Which share of S replaced by Se gives CuCSN (R3m) a band gap of 2.31 eV, within 0.02 eV? Runs with TPSS in VASP settle this. The crystal structures had previously been relaxed with HSE06. Calculations can only be run at the following settings: 0, 25, 50, 75 and 100 %.

The first run, at 50 %, gives 2.21 eV. Since the result falls short of the target and one run gives no direction, we next try 25 % and obtain 2.32 eV. This falls within the tolerance, which ends the search.